## Search over biaxial strain in the (100) plane for a wanted volume per atom in FeNiO2 (C2/m)

Which biaxial strain in the (100) plane brings the volume per atom of FeNiO2 (C2/m) to 9.945 Å³ within 0.010 Å³? revPBE runs in SIESTA decide it. Choice of setting is restricted to -1, 0, +1 and +2 %.

Run 1, at 0 %, gives 9.858 Å³. The result so far is too low, and stretching a crystal usually gives it more volume. +2 % is therefore next and gives 10.016 Å³. A straight line through the last two runs reaches the target near +1.1 %. The nearest available setting is +1 %, which gives 9.951 Å³. This is within tolerance, and the search ends after three runs.

All runs above are tabulated here in order of execution.

```
strain (%)  volume per atom (Å³)
0                          9.858
2                         10.016
1                          9.951
```